# Biaxial strain in its plane as a means of setting the minimum direct gap of WMoO6 (single layer)

At which biaxial strain in its plane does the minimum direct gap of WMoO6 (single layer) attain 3.694 eV, within a tolerance of 0.020 eV? This question is addressed by HSE06@PBE calculations in GPAW. Structural relaxation preceded the present calculations and was carried out with PBE. The set of settings at which runs were possible comprises -0.8, 0, +0.8 and +1.6 % and no others.

At 0 %, the first result is 3.861 eV. The result exceeds the target. As the direction of the dependence is not yet known, a further run at +0.8 % is performed, yielding 3.997 eV.

A straight line through the last two runs reaches the target at approximately -0.98 %. The nearest available setting, -0.8 %, gives 3.692 eV. With this result inside the tolerance, the search is complete after three runs in total.